At which biaxial strain in the (110) plane does the Fermi velocity of La3In (Cu3Au type) come to 2.99 ×10⁵ m/s, within 0.01 ×10⁵ m/s? This is answered with r2SCAN in the unnamed code. Runs are available only at -2, 0, +1 and +2 %.

A first run is made at +1 %. The result is 2.89 ×10⁵ m/s.

This is too low. One run does not show which way to go. So a second run is made at −2 %. It gives 2.99 ×10⁵ m/s.

This lies close enough to the target of 2.99 ×10⁵ m/s. The search stops after two runs.